# Crystals that contain zinc: search for a crystal with the required maximum zone-centre phonon frequency without LO shift

The objective was a maximum zone-centre phonon frequency without LO shift of 188.5 cm⁻¹, within 5.0 cm⁻¹, from one of 9 crystals that contain zinc. Candidates were calculated one after another in SIESTA 5.4.2 with PBEsol+D3.

Previously calculated bulk moduli of the candidates are listed below.

```
candidate	structure	bulk modulus (GPa)
ZnSiN2	R3m	188.93
ZnCdSe2	P3m1	63.38
MgZnSe2	R3m	58.61
Zn4TeSe3	P-43m	68.68
ZnSnSe2	R3m	39.08
ZnCdTe2	R3m	51.91
Zn4TeS3	P3m1	77.55
CdZnS2	R3m	77.25
Zn2TeSe	Pmn2_1	57.97
```

Earlier results for crystals that contain zinc showed that those with a higher bulk modulus mostly had a higher maximum zone-centre phonon frequency without LO shift. This trend was used to choose the next candidate.

Run one was done for ZnSiN2 and gave 1017.9 cm⁻¹.

To bring the value down, a lower bulk modulus was needed. ZnCdTe2, at 51.91 GPa, was calculated and returned 188.5 cm⁻¹.

This crystal satisfied the criterion, and the search was closed.